The question is which strain along [11-20] under uniaxial stress brings the volume per atom of Hf2TiSe6 (R-3) to 23.188 Å³, within 0.020 Å³. Runs with PBE+D3(BJ) in GPAW 26.7.0 are used to find it. Runs could be carried out at -1.2, 0, +1.2 and +2.4 % and at no other setting.

A first calculation is made at 0 %. It yields 23.023 Å³. It is known that stretching a crystal usually gives it more volume. With the current value too low, this fixes the side on which the next setting lies. The run at +1.2 % gave 23.189 Å³. This value is within the tolerance. The search ends after two runs.